Calculations with SevenNet-0 in SevenNet were run on one candidate at a time to find which of 10 crystals of the NiAs type had a maximum zone-centre phonon frequency without LO shift of 244.75 cm⁻¹, within 8.00 cm⁻¹. The table below gives the known mean atomic mass of each candidate.

| candidate | mean atomic mass (u) |
|---|---|
| VS | 41.50 |
| TiS | 39.96 |
| PdTe | 117.01 |
| TaS | 106.50 |
| CoCu | 61.24 |
| CoS | 45.50 |
| NiAs | 66.81 |
| ZrN | 52.62 |
| FePd | 81.13 |
| NbN | 53.46 |

Candidates were picked using a trend seen in earlier results for crystals of the NiAs type, where those with a higher mean atomic mass mostly showed a lower maximum zone-centre phonon frequency without LO shift.

1. The search began with NiAs, whose maximum zone-centre phonon frequency without LO shift came out as 198.99 cm⁻¹.
2. The result was below the target, so the next candidate had a lower mean atomic mass. This was ZrN (52.62 u), which gave 377.09 cm⁻¹.
3. The last two results, joined by a straight line, suggested a mean atomic mass of about 63.16 u. The next run was therefore for CoCu, at 61.24 u, and gave 248.39 cm⁻¹.

This crystal was accepted as the one sought, which ended the search.